The question is which biaxial strain in the (0001) plane gives MgCdGeSnO6 (R3) a strain normal to the plane of -1.234 %, to within 0.200 %, and it is answered by r2SCAN calculations in VASP. Here the available settings are -3, -1.5, +1.5 and +3 %, and results exist for no others.

A first calculation at -1.5 % yields 1.239 %.

As the value we have is too high, we use the fact that a crystal that is stretched in a plane usually gets thinner across it to decide where to go next. This points to +1.5 %, for which the calculation gives -1.212 %.

This is within the tolerance, so the search ends here after two runs.